**Screening of crystals of four elements for a chosen value of the minimum direct gap**

Which of 10 crystals of four elements reaches a minimum direct gap of 2.33 eV within 0.05 eV? I address this with HISS+SOC calculations in the unnamed plane-wave code, one candidate after another. The structures used here had been relaxed beforehand with r2SCAN, a different method. For guidance, the table below gives the known mean atomic mass of each candidate.

| candidate | structure | mean atomic mass (u) |
|---|---|---|
| Hf2AlPt2Sb | I-42d | 149.3 |
| ZnGaAgSe3 | Cm | 80.0 |
| AlGa3InSb5 | R3m | 96.0 |
| Al5SbAs3P | R3m | 51.2 |
| Cu2AgPSe4 | I-42m | 72.7 |
| AlGa3InP5 | R3m | 50.6 |
| AlGa3InAs5 | R3m | 72.6 |
| AlGa3InN5 | R3m | 42.1 |
| Cu2ZnSnSe4 | I-4 | 78.4 |
| In2CuAgTe4 | I-4 | 113.9 |

For crystals of four elements, earlier results indicate that the minimum direct gap is mostly smaller where the mean atomic mass is higher. This guides my choice.

1. Cu2AgPSe4 is calculated first and gives 1.68 eV.
2. With the result below the target, I move to AlGa3InN5, whose mean atomic mass of 42.1 u is lower. The calculation gives 2.67 eV.
3. Following a straight line through the last two results, the target should lie near a mean atomic mass of 52.6 u. The closest remaining candidate, Al5SbAs3P at 51.2 u, gives 1.62 eV.
4. From a linear estimate based on the last two results, I expect the target near a mean atomic mass of 45.0 u. The nearest remaining candidate is AlGa3InP5, at 50.6 u, which yields 2.32 eV.

AlGa3InP5 meets the target with 2.32 eV, reached after four runs.